## Finding the biaxial strain in the (110) plane that gives Ba2TiSnO6 (P4/mmm) a chosen volume per atom

At what biaxial strain in the (110) plane does the volume per atom of Ba2TiSnO6 (P4/mmm) reach 14.33 Å³, to within 0.06 Å³? We answer this with calculations using SevenNet-0 in SevenNet. Only the settings -3, -1.5, 0, +1.5 and +3 % are open to calculation, and no values in between can be tried.

The first run, at 0 %, gives 13.89 Å³. So far the value is too low. Physics gives a clear hint here: stretching a crystal usually gives it more volume. Following that hint, we move to +1.5 % and obtain 14.17 Å³. A straight line through the last two runs reaches the target at about +2.4 %. The nearest setting available is +3 %, which gives 14.45 Å³. No available setting meets the tolerance. The neighbours +1.5 % and +3 % bracket 14.33 Å³, yet both miss it by too much. The best we can offer is +3 %, which gives 14.45 Å³. Interpolating linearly between them puts the target at roughly +2.4 %.